Among 11 crystals that contain carbon, we look for one whose formation energy comes to 0.8671 eV/atom, allowing 0.0800 eV/atom. The formation energy is obtained with PET-MAD-S 1.6 in UPET, candidate by candidate. Values of the volume per atom, known from earlier calculations, are available for all candidates and are gathered below.

```
candidate   structure  volume per atom (Å³)
Hf2NbC2N         P3m1                 11.85
SnC          wurtzite                 16.07
Nb2W2CN3         Cmmm                 10.68
Hf3TiAl2C2      P-3m1                 15.76
Zr2C            Fd-3m                 17.76
LuYB4C4          P4/m                 10.03
Ti2CS        P6_3/mmc                 12.49
Tl2CS            R-3m                 19.28
Si6GeC           P3m1                 17.85
HfTiCN           P3m1                 10.96
GeSnC2           P3m1                 14.03
```

Earlier results for crystals that contain carbon show that those with a larger volume per atom mostly have a higher formation energy. This trend guides the choice of candidates.

We begin with Zr2C, which gives -0.7389 eV/atom. This is too low, so a crystal with a larger volume per atom comes next: Tl2CS, with 19.28 Å³. It gives 0.8367 eV/atom. With this result inside the tolerance, the search among the crystals stops here.